The question is at which strain along [100] under uniaxial stress the volume per atom of Bi4AsBrO4 (C2/m) reaches 19.49 Å³, within 0.01 Å³. Calculations with SevenNet-0 in SevenNet answer it. The permitted settings are -3, -2, -1 and 0 %. Runs at other settings are not possible.

A first calculation at 0 % yields 19.61 Å³. The value so far is too high. It is known that stretching a crystal usually gives it more volume. The next setting is chosen on the side this points to. That setting is -2 %. It gives 19.49 Å³. This is close enough to the target. No further runs are needed.